This section identifies which of 11 crystals that contain palladium has a density of 5.3 g/cm³, within 0.3 g/cm³. We calculated candidates one by one with SevenNet-0 in SevenNet 0.13.0.

The table lists the mean atomic mass of each candidate, which was already known.

| candidate | mean atomic mass (u) |
|---|---|
| FeCo2Pd (P4mm) | 70.0 |
| CoNi2PdSi8 (Pmm2) | 42.3 |
| KInPd (half-Heusler) | 86.8 |
| Al2Cu2Au3Pd2 (P3m1) | 109.4 |
| NiPdSi2 (P2_1/m) | 55.3 |
| Li2PdH2 (I4/mmm) | 24.5 |
| PdPtTeSe (Pmm2) | 127.0 |
| Zn2NiPd (P4/mmm) | 74.0 |
| CoNiPd4Sn2 (Pmmm) | 97.6 |
| CoNiPd2Si2Ge2 (Pm) | 66.5 |
| PdPt (P4/mmm) | 150.8 |

We guided the choice by a trend seen in earlier results for crystals that contain palladium. Those with a higher mean atomic mass mostly show a higher density. The first candidate is Zn2NiPd. Its density is 9.1 g/cm³. To lower the result, we chose CoNi2PdSi8, whose mean atomic mass is lower (42.3 u). This gives 5.0 g/cm³. Its value matches 5.3 g/cm³ within the tolerance, so this crystal is the one we looked for.